Which of 9 crystals of space group Pmm2 has a net spin moment per atom of 1.38 μB, within 0.02 μB? The net spin moment per atom is calculated for one candidate at a time with TPSS in VASP. Before these calculations, each structure had been relaxed with PBE.

Earlier calculations provide these values of the density of states near the Fermi level:

| candidate | DOS within 0.2 eV of the Fermi level (states/eV per atom) |
|---|---|
| Fe2Co3Ni2Pd | 0.72 |
| MnNi4Pt2Ru | 1.06 |
| MnFeNi4Pt2 | 0.63 |
| MnNi4PdPt2 | 1.20 |
| Fe3Co5 | 0.76 |
| MnCoNi4Pt2 | 0.98 |
| FeNi6Pt | 1.28 |
| Fe2Ni2PdPt3 | 0.81 |
| Fe3Ni5 | 0.95 |

For crystals of space group Pmm2, the net spin moment per atom mostly falls as the density of states near the Fermi level rises. Earlier results show this. The choice of the next candidate follows it.

The first candidate is MnNi4Pt2Ru. Its net spin moment per atom comes out at 1.09 μB. This is too low. A crystal with a lower density of states near the Fermi level is next: Fe3Ni5, with 0.95 states/eV per atom. It gives 1.39 μB. This crystal is the one sought. The search ends.